For NbWCN (Pmma), we search for the biaxial strain in the (001) plane that brings the mean nearest-neighbour distance to 2.142 Å, accepting any result within 0.001 Å. All runs use PBEsol in VASP 6.6.1. Runs are available at -4.5, -3, -1.5 and 0 % and at no other settings.

At 0 %, the starting point, the calculation yields 2.150 Å.

The value obtained so far is too high. Since stretching a crystal usually moves its atoms apart, the next run uses −1.5 %, which gives 2.143 Å.

With this result inside the tolerance, we stop after two runs.